**Screening crystals that contain chromium by Drude plasma energy**

Among 8 crystals that contain chromium, we search for one whose Drude plasma energy is 7.509 eV within 0.100 eV. The candidates are calculated one by one with PBEsol, using Quantum ESPRESSO. Earlier calculations provide the volume per atom of every candidate, as summarized in the following table.

| candidate | structure | volume per atom (Å³) |
|---|---|---|
| CrP2 | P6/mmm | 12.575 |
| CrFe | CsCl type | 10.849 |
| TiCrCN | R3m | 8.956 |
| VCrB4 | Immm | 7.498 |
| VCr | P4/mmm | 11.946 |
| CrWCN | P3m1 | 9.153 |
| CrB2 | P6/mmm | 7.353 |
| VCr | P4/nmm | 11.931 |

To choose among the candidates, we relied on a trend seen in earlier results for crystals that contain chromium: a larger volume per atom mostly comes with a higher Drude plasma energy.

The search begins with TiCrCN. Its Drude plasma energy is 4.708 eV.

The last result falls short, so we go to CrP2, where the volume per atom is larger (12.575 Å³). The calculation gives 7.826 eV.

The next candidate is chosen with a straight line through the last two results, which meets the target at a volume per atom of about 12.207 Å³. This is closest to VCr (P4/mmm) (11.946 Å³), which gives 6.463 eV.

After three runs, the search ends without a match. The results so far and the rule that guided the search both point to a wanted crystal with a volume per atom between 11.946 Å³ and 12.575 Å³, but none of the candidates not yet tried falls in that range. The closest result was that of CrP2, at 7.826 eV.